For Ce2ZrCoO6 (Fm-3m), we seek the pressure that yields a lattice parameter a of 7.9317 Å to within 0.0060 Å, by means of SevenNet-l3i5 calculations in SevenNet 0.13.0. The search is restricted to the discrete settings 0, 3, 6, 9 and 12 GPa.

Starting at 12 GPa, we obtain 7.8765 Å. The present value is too low. Because pressure usually shortens the lattice parameters, the appropriate next setting is 9 GPa, and this yields 7.9037 Å. A linear estimate from the two latest runs gives approximately 5.9 GPa. Running at the nearest available setting, 6 GPa, yields 7.9331 Å. The target is reproduced within the tolerance, and the search terminates at this point.